We set out to find which of 13 crystals of space group I-42m has a bulk modulus of 54.6 GPa, within 2.0 GPa, calculating the bulk modulus with PBEsol in the unnamed code for one candidate at a time.

The mean nearest-neighbour distance of each candidate is known from earlier calculations and is listed in the table below.

```
candidate   mean nearest-neighbour distance (Å)
Cu2HgSiSe4                                 2.38
Mg2ZnHgTe4                                 2.70
ZnCu2GeSe4                                 2.39
In4GeSb2Se                                 2.69
CdAg2SiS4                                  2.28
BeAl2SiP4                                  2.24
Zn2AlAgSe4                                 2.44
Li2HgSiTe4                                 2.60
BeAl2SiN4                                  1.80
Mg2GaAgSe4                                 2.48
Cu2AgSbSe4                                 2.43
BeAl2SiAs4                                 2.33
Al4GeSb2Te                                 2.54
```

Earlier results for crystals of space group I-42m show that those with a larger mean nearest-neighbour distance mostly have a lower bulk modulus, and this was used to guide the choice of candidates.

1. A first calculation, for CdAg2SiS4, yielded a bulk modulus of 69.0 GPa.
2. Since the value lay above the target, the next candidate was BeAl2SiAs4, which has a larger mean nearest-neighbour distance of 2.33 Å, and its calculation returned 75.9 GPa.
3. The calculation for BeAl2SiAs4 did not follow the rule of thumb and led away from the target, so the mean nearest-neighbour distance cannot be the whole story. We pressed on with the remaining candidates. With the value above the target, we moved to Zn2AlAgSe4, whose mean nearest-neighbour distance of 2.44 Å is larger, and found 63.7 GPa.
4. From a linear estimate based on the last two results we expected the target near a mean nearest-neighbour distance of 2.52 Å, so we took Al4GeSb2Te, the closest remaining candidate at 2.54 Å, and obtained 53.5 GPa.

This is the crystal that was sought, so the search ended here after four runs.